Goal for NbSe2 (P-6m2): find the number of layers at which its work function reaches 5.865 eV, within 0.005 eV. We calculate this with LDA in Quantum ESPRESSO 7.5. Before these calculations, all structures had been relaxed with PBE+D3(BJ). The available settings are limited to 1, 2, 3 and 5 layers, and the answer must be sought among these.

The first run, at 3 layers, gives 5.840 eV. Too low so far. To see which direction helps, a second run at 1 layer: 5.770 eV. Wrong way. A run at 5 layers, on the opposite side, gives 5.862 eV. That matches 5.865 eV within the tolerance. Search finished.